Which biaxial strain in the (110) plane gives CaFe2As2 (I4/mmm) the wanted mean nearest-neighbour distance

The mean nearest-neighbour distance of CaFe2As2 (I4/mmm) was to be brought to 2.437 Å, within 0.001 Å, by choosing the biaxial strain in the (110) plane. Each run used TPSS in VASP 6.6.1. Runs were possible only at -2.4, -1.6, -0.8 and 0 %.

The first run, at 0 %, gave 2.464 Å.

The value so far was too high. Since stretching a crystal usually moves its atoms apart, the next run used -0.8 %, which gave 2.455 Å.

From a straight line through the last two points, the target lay at about -2.40 %. A run at the nearest available setting, -2.4 %, returned 2.437 Å.

That met the target of 2.437 Å within the tolerance, which closed the search.